The task is to find the pressure at which ZrO2 (fluorite) has a minimum direct gap of 3.758 eV, within 0.007 eV. The runs use PBE in VASP. The set of possible settings is fixed. It consists of 0, 2.5, 5, 7.5 and 10 GPa.

Start at 10 GPa. Result: 3.877 eV. The first run used a setting at one end of the range. Its result was too high. Only settings on one side remain. The next run uses 5 GPa and gives 3.809 eV. The last step went the right way but not far enough. The next run is at 2.5 GPa, further on. It gives 3.774 eV. Go further in the same direction. At 0 GPa, the result is 3.737 eV. The target of 3.758 eV sits between two neighbouring settings, 0 GPa and 2.5 GPa. Neither result is within the tolerance. The best available choice is 2.5 GPa, which gives 3.774 eV. A linear estimate places the target at about 1.4 GPa.